This entry tracks a search over share of Co replaced by Ni for MnCo2Ge (Heusler). The target is a density of states near the Fermi level of 0.48 states/eV per atom within 0.01 states/eV per atom, and each run uses vdW-DF-C09 in SIESTA. Structures were relaxed beforehand with PBE. Runs can be done at 0, 6.25, 12.5 and 25 % only.

Starting point 25 % yields 0.59 states/eV per atom. With the starting run at the edge of the range and its value too high, all remaining candidates lie on one side. Result for 12.5 %: 0.51 states/eV per atom. Fitting a straight line to the last pair of runs points to about 7.8 %. At 6.25 %, the nearest setting on offer, the result is 0.48 states/eV per atom. That is within tolerance, so the search stops here.